Screening crystals of space group C2/c for a target minimum direct gap

Aim: find which of 11 crystals of space group C2/c has a minimum direct gap of 3.210 eV, within 0.100 eV. The minimum direct gap is calculated with LDA in GPAW, one candidate at a time. The crystal structures were relaxed beforehand with PBEsol, a different method. Known mean atomic mass of the candidates:

```
candidate  mean atomic mass (u)
ZnCdSi2O6                  33.0
SbO2                       51.3
Ta2O5                      63.1
BiSbO4                     65.8
In2O3                      55.5
InAuS3                     81.6
Hg2P3Cl                    88.3
NaMgBO3                    17.7
NaVO3                      24.4
CaZnSi2O6                  25.8
Nb2O5                      38.0
```

Among crystals of space group C2/c, a higher mean atomic mass mostly goes with a smaller minimum direct gap, according to earlier results. We use this to choose the next candidate.

Start with BiSbO4. The run gives 2.746 eV. The result is too low. Next is a crystal with a lower mean atomic mass: In2O3, with 55.5 u. It gives 1.207 eV. In2O3 moved the value away from the target, against the rule of thumb. The mean atomic mass alone does not decide the result. The search continues. Since the result is too low, we chose NaVO3, whose mean atomic mass is lower at 24.4 u, and obtained 3.141 eV. The result is within the tolerance. This crystal is the answer. The search took three runs.